Suppose we want a crystal with a density of 5.19 g/cm³, give or take 0.10 g/cm³, among 14 crystals that contain oxygen. We calculate the density of the candidates one by one with rigid-ion Morse, using LAMMPS. For each candidate we already know the mean atomic mass, as the following table shows.

```
candidate     structure  mean atomic mass (u)
TiZn4SiO8         F-43m                  33.2
TiSi2SnO8            Pm                  29.2
Zr2TiSi3O12          P2                  28.1
GeNi2O4          spinel                  36.3
CaO           rock salt                  28.0
MgZn3O4          Pmc2_1                  35.6
Zr2TiO6          I4/mmm                  36.3
MgZn3O4              Pm                  35.6
BaCaZr2O6         Fm-3m                  45.6
TiGeO4          P-42_1m                  30.7
MgCoO2               Cm                  28.8
CaLi2GeO4         I-42m                  23.8
ZrSnO4           Pmn2_1                  45.7
BaSr2MgGe2O8      P-3m1                  43.6
```

A useful guide here comes from earlier results for crystals that contain oxygen. In these, a higher mean atomic mass is mostly found together with a higher density, and we chose candidates accordingly. First we calculate Zr2TiO6, which gives 5.62 g/cm³. That lies above the target, so we move to TiZn4SiO8, which has a lower mean atomic mass of 33.2 u. The calculation gives 5.53 g/cm³. The result is above the target. Following the rule of thumb, we turn to a lower mean atomic mass and try TiGeO4 (30.7 u), which gives 5.15 g/cm³. That matches the target of 5.19 g/cm³, and so this crystal is the one sought. The search took three runs in total.